Target: a band gap of 3.878 eV for SrO (rock salt), within 0.008 eV. To get there, the share of Sr replaced by Ca is changed and each run is calculated in the unnamed code with r2SCAN+D4. The available settings are 0, 25, 50, 75 and 100 %, and no others can be run.

At 50 % the result is 3.854 eV. Since the value is too low and the trend is unknown, a test run follows at 75 %: 3.893 eV. No setting meets the tolerance. The target of 3.878 eV lies between the results of 50 % and 75 %, which are neighbours, but neither is close enough. Closest is 75 %, at 3.893 eV. A straight line between the two results reaches the target at about 65 %.